We search 12 crystals that contain indium for a Young's modulus of 128 GPa, within 6 GPa, calculating one candidate after another with MACE-MPA-0+D3(BJ) as implemented in MACE 0.3.16. The table below summarizes what earlier calculations give for the formation energy of each candidate.

```
candidate	formation energy (eV/atom)
GaInS2 (C2/m)	-0.65
ScAl2InN4 (Pmmm)	-0.99
ScIn3O6 (R3)	-2.27
LiInS2 (R-3m)	-1.04
Ga3In5Se8 (P3m1)	-0.52
AlGa2In5Te3Se5 (Pm)	-0.42
GaInSb2 (P3m1)	-0.07
InAgTeS (C2)	-0.31
ZnAlInO4 (Imma)	-2.21
LaIn2SbO6 (P-3m1)	-2.10
AlGa3In2Sb6 (Cm)	-0.09
In6SbAsP4 (Cm)	-0.15
```

Earlier work on crystals that contain indium suggests a helpful rule for them: where the formation energy is higher, the Young's modulus is mostly lower. This guides the choice.

Starting with ScIn3O6, the calculation gives 175 GPa.

That is too high, so we turn to a crystal with a higher formation energy: LaIn2SbO6, whose formation energy is −2.10 eV/atom. It gives 125 GPa.

That makes it the crystal the search was after, and it ends after two runs.